Screening of crystals of space group C2/m that contain germanium for a target mean nearest-neighbour distance

To identify a crystal with a mean nearest-neighbour distance of 2.3943 Å (tolerance 0.0400 Å) among 13 crystals of space group C2/m that contain germanium, PET-OMAD-S calculations were run in UPET for one candidate at a time.

The table below lists the mean atomic mass, known in advance for each candidate.

| candidate | mean atomic mass (u) |
|---|---|
| MgGeC2N4 | 22.12 |
| Ge4Te2SeS | 82.09 |
| Y2Al2SiGe | 55.42 |
| NbW2Si4Ge2 | 79.80 |
| SiGe7 | 67.06 |
| Ge3SnTe2Se2 | 93.72 |
| W3Si4Ge2 | 89.90 |
| ZrSi4GeN8 | 27.73 |
| Si3Ge | 39.22 |
| Ge5Sn2Se7 | 82.38 |
| GeSn4PbTe6 | 126.69 |
| Ge5Sn2S7 | 58.93 |
| Ge5Sn2Te7 | 106.70 |

For crystals of space group C2/m that contain germanium, previous results indicated that a higher mean atomic mass was mostly accompanied by a larger mean nearest-neighbour distance. This trend was used to choose the next candidate. For Y2Al2SiGe, the first crystal calculated, the result was 2.7355 Å. Since the value exceeded the target, the next candidate had a lower mean atomic mass. This was ZrSi4GeN8 (27.73 u), which gave 1.8491 Å. A linear estimate from the two most recent results put the target near a mean atomic mass of 44.76 u. The closest remaining candidate was Si3Ge, with 39.22 u, which yielded 2.3611 Å. With this result, the crystal that was looked for had been found.